This entry determines, by PBEsol calculations in VASP, the thickness of a film with (11-20) faces at which Hg2TeSe (P3m1) attains a band gap of 1.057 eV within 0.050 eV. Calculations can be done at 4.5, 6.7, 8.9 and 11.2 Å and at no other settings.

The first run, at 11.2 Å, gives 0.491 eV. I began at an extreme setting, and the value came out too low. That leaves the settings on a single side, and of these I take 6.7 Å next. The result is 1.043 eV. This meets the target of 1.057 eV within the tolerance, so no further run is needed.